Using HSE06@PBE in GPAW 26.7.0, runs at several settings of the biaxial strain in the (001) plane are made until the band gap of WMoSe2S2 (Pm) lies within 0.030 eV of 0.912 eV. The structures used here had been relaxed with r2SCAN+D3(BJ) in a previous step. The available settings are limited to 0, +1, +2 and +3 %.

A first calculation at 0 % gives 1.259 eV. With the extreme setting already giving too high a value, only settings in one direction are left to test. Next is +2 %, with a result of 0.913 eV. The result lies within the tolerance, so the search stops here.